We wish to determine the thickness of a film with (001) faces for which FeCo (Imma) has a work function of 5.011 eV, allowing a tolerance of 0.002 eV. Each trial is a calculation with PBEsol, carried out in GPAW 26.7.0. Calculations are available only at the following settings: 4, 7.9, 11.9 and 15.9 Å.

Starting at 11.9 Å, we obtain 5.017 eV. The value exceeds the target, but one run does not tell us which way to proceed. We therefore try 7.9 Å, which gives 5.011 eV. This agrees with the target within the tolerance, and the search concludes.